# HfSnSe3S (single layer): biaxial strain in its plane needed for a given film height

Goal: find the biaxial strain in its plane at which the film height of HfSnSe3S (single layer) reaches 3.12 Å, within 0.01 Å. Calculated with PBEsol in VASP. Settings are limited to -1.5, 0, +1.5 and +3 %. Other values cannot be run.

Initial setting 0 %. Got 3.17 Å. Too high. Probe at -1.5 % to find the direction. It gives 3.22 Å.

By a straight line through the last two points, the target lies at about +1.5 %. The run at +1.5 %, the closest setting available, gives 3.12 Å. Close enough to 3.12 Å. Search done after three runs.